Which of 11 crystals that contain niobium has a density of states near the Fermi level of 0.527 states/eV per atom, within 0.010 states/eV per atom? To answer this, the density of states near the Fermi level is computed for each candidate in turn, with PBEsol in Quantum ESPRESSO. The volume per atom of each candidate, known from earlier calculations, is listed in the following table.

\begin{tabular}{lrr}
\hline
candidate & structure & volume per atom (Å³) \\
\hline
Nb5Al2C3 & R-3m & 13.626 \\
Ta2Nb2WC5 & R-3m & 10.815 \\
NbVCN & P-6m2 & 11.382 \\
NbVS4 & Cmmm & 18.223 \\
NbMo3 & P4/mmm & 15.755 \\
Zr3Nb2N5 & R-3m & 11.235 \\
Nb5S4 & I4/m & 16.784 \\
Nb4N & Pm-3m & 15.378 \\
ZrHf2NbN4 & P-6m2 & 11.225 \\
Nb2CrCN2 & Immm & 10.053 \\
Nb4AlGa3 & Pmmm & 16.100 \\
\hline
\end{tabular}

Earlier results for crystals that contain niobium show that a larger volume per atom mostly goes with a higher density of states near the Fermi level. This tendency guided the choice of candidates.

For the first candidate, Nb4N, the density of states near the Fermi level comes out as 0.956 states/eV per atom. This result is too high, so a crystal with a smaller volume per atom is taken next: Nb2CrCN2, with 10.053 Å³. It gives 0.488 states/eV per atom. From the last two results, a linear estimate gives a volume per atom of roughly 10.497 Å³. The nearest remaining candidate, Ta2Nb2WC5, has 10.815 Å³ and gives 0.368 states/eV per atom. The result for Ta2Nb2WC5 moved away from the target, contrary to the rule of thumb, so the volume per atom does not alone determine the outcome. The search continues. Since the result is too low, NbVCN is chosen next for its larger volume per atom of 11.382 Å³. Its calculated value is 0.527 states/eV per atom. As the result lies within the tolerance, the search ended with this crystal.